This section searches 9 crystals of space group P-4m2 that contain phosphorus for one with a lattice parameter a of 3.4854 Å, within 0.0300 Å, calculating one candidate at a time with PET-OMat-S in UPET. The following table lists the known mean atomic mass of every candidate.

\begin{tabular}{lr}
\hline
candidate & mean atomic mass (u) \\
\hline
In3AsP2 & 80.22 \\
Al2AsP & 39.96 \\
Al2SbP & 51.67 \\
In2SbP & 95.59 \\
GaBP2 & 35.62 \\
Al3InP4 & 39.96 \\
Al3AsP2 & 36.30 \\
Ti4Ni3P8 & 41.02 \\
GaAlP2 & 39.66 \\
\hline
\end{tabular}

In earlier results for crystals of space group P-4m2 that contain phosphorus, those with a higher mean atomic mass were mostly the ones with a larger lattice parameter a. This is used to pick the next candidate. First comes In3AsP2, whose lattice parameter a comes out as 4.2675 Å. Too high. Moving to a lower mean atomic mass, the next choice is Al3AsP2 (36.30 u), which yields 3.9461 Å. This is too high, so a crystal with a lower mean atomic mass comes next: GaBP2, whose mean atomic mass is 35.62 u. It gives 3.5076 Å. After three runs, GaBP2 gives 3.5076 Å, which meets the target.